There are 12 crystals of the CsCl type. We need one with a longitudinal speed of sound of 5.6 km/s within 0.1 km/s. Each candidate is run separately with MACE-MPA-0 in MACE 0.3.16. For every candidate, the mean atomic mass is known in advance. It is given below.

| candidate | mean atomic mass (u) |
|---|---|
| AlFe | 41 |
| MnW | 119 |
| InPd | 111 |
| ZrRu | 96 |
| LuHg | 188 |
| MnRh | 79 |
| HfRu | 140 |
| LiPb | 107 |
| AlRh | 65 |
| TiRu | 74 |
| FeRh | 79 |
| MoSb | 109 |

In earlier results for crystals of the CsCl type, mean atomic mass and longitudinal speed of sound mostly move in opposite directions. A higher mean atomic mass points to a lower longitudinal speed of sound. The next candidate is picked on that basis.

1. Start: AlFe, with a longitudinal speed of sound of 6.6 km/s.
2. The result is above target. We move to a higher mean atomic mass and pick AlRh (65 u). Result: 6.5 km/s.
3. Above target. Next candidate: ZrRu, whose mean atomic mass is higher at 96 u. Result: 5.6 km/s.

That matches the target of 5.6 km/s. This is the crystal sought.